This search asks which of 11 crystals of the Cu3Au type has a density of 10.8 g/cm³, within 0.4 g/cm³. We calculate the density with PBE in VASP 6.6.1, one candidate at a time.

The mean atomic mass is available in advance for every candidate and appears in the table below.

```
candidate  mean atomic mass (u)
CuGe3                        70
CuAs3                        72
Cu3Mo                        72
Zr3B                         71
Os3Br                       163
V3I                          70
Ru3As                        95
Sr3Os                       113
Ti3H                         36
Li3Sc                        16
Ca3Sc                        41
```

The search draws on a trend from earlier results: crystals of the Cu3Au type with a higher mean atomic mass mostly have a higher density.

The first candidate is Li3Sc, with a density of 1.3 g/cm³. The result falls short of the target. We pick Ru3As, with a higher mean atomic mass of 95 u, and obtain 11.0 g/cm³. With this result inside the tolerance, the search is complete.